Screening crystals of space group Pm that contain nitrogen by shear modulus

We search 13 crystals of space group Pm that contain nitrogen for a shear modulus of 62 GPa, within 2 GPa. Candidates are calculated one by one with GFN1-xTB in tblite.

Earlier calculations give the mean nearest-neighbour distance of each candidate:

```
candidate   mean nearest-neighbour distance (Å)
Al4AsP2N                                  2.208
ScGa3In4N8                                2.024
Si2PbN4                                   1.836
AlGa5As5N                                 2.338
Ga3SbN4                                   2.009
Ga3BiN4                                   2.046
HfSi5N8                                   1.772
Ga2In2AsN3                                2.095
HfTi5C3N3                                 2.083
Si5SnN8                                   1.766
Si4GePbN8                                 1.806
ZrSi5N8                                   1.774
Si5PbN8                                   1.781
```

Earlier results on crystals of space group Pm that contain nitrogen show mean nearest-neighbour distance and shear modulus moving in opposite directions in most cases. So a larger mean nearest-neighbour distance points to a lower shear modulus.

The first calculation, for Si2PbN4, gives a shear modulus of 57 GPa. That is too low. So we take a crystal with a smaller mean nearest-neighbour distance: Si4GePbN8, at 1.806 Å. It gives 63 GPa. That matches the target of 62 GPa. The search ends here.